**The uniaxial stress of Y2ScAlGaN5 (Cm) as a function of strain along [100] under uniaxial stress**

We search for the strain along [100] under uniaxial stress that brings the uniaxial stress of Y2ScAlGaN5 (Cm) to −2.4 GPa, with a tolerance of 0.4 GPa. Each run uses PET-OMAD-S in UPET 0.3.1. Only the settings -1.5, -0.75, +0.75 and +1.5 % are available for runs.

The first run, at +1.5 %, gives 4.0 GPa.

So far the result is too high. We know that more stretching needs more tensile stress. This points to +0.75 % as the next setting, which gives 1.9 GPa.

The last two runs define a line that meets the target near −0.79 %. Running at −0.75 %, the nearest setting, gives −2.2 GPa.

The deviation from the target of −2.4 GPa is within the tolerance, so no further runs are needed.